### Finding the thickness of a film with (10-10) faces that sets the density of states near the Fermi level of Ta2C (CdI2 type)

The aim is to find the thickness of a film with (10-10) faces at which Ta2C (CdI2 type) has a density of states near the Fermi level of 0.66 states/eV per atom within 0.01 states/eV per atom, using PBE calculations in GPAW 26.7.0. Runs are available only at 5.4, 8.1, 10.8 and 13.5 Å.

A first calculation at 5.4 Å yields 0.96 states/eV per atom. The starting run, at the edge of the range, returned a value above the target. This leaves settings on a single side. The run with 10.8 Å follows and yields 0.70 states/eV per atom. Moving on in the same direction to 13.5 Å gives 0.66 states/eV per atom. With 0.66 states/eV per atom at 13.5 Å, the target of 0.66 states/eV per atom is reached after three runs.